It is to be determined which of 11 crystals of space group I4/mmm that contain oxygen reaches a band gap of 0.93 eV, with a tolerance of 0.10 eV. The calculations are run one candidate at a time in GPAW, with PBE. Prior to these calculations, the structures were relaxed with PBEsol. Already available for all candidates is the mean atomic mass, as listed below.

| candidate | mean atomic mass (u) |
|---|---|
| InCd2SbO2 | 82.2 |
| Sr2SnO4 | 51.1 |
| Sr4As2O | 73.8 |
| Ca4Sb2O | 60.0 |
| Sc2SeO2 | 40.2 |
| Zr2N2O | 45.3 |
| Hf2TiO6 | 55.6 |
| Ca2GeO4 | 31.0 |
| Mg2InPO2 | 37.7 |
| Ba4As2O | 102.2 |
| Hf2TiN2O | 74.8 |

Earlier results for crystals of space group I4/mmm that contain oxygen show that those with a higher mean atomic mass mostly have a smaller band gap. This was used to guide the choice of candidates.

InCd2SbO2 is calculated first, and its band gap comes out as 0.00 eV. Too low a value is found, so the search moves to a lower mean atomic mass. For Ca4Sb2O, with 60.0 u, 0.88 eV is obtained. The target of 0.93 eV is met within the tolerance, so this crystal is the one that was looked for.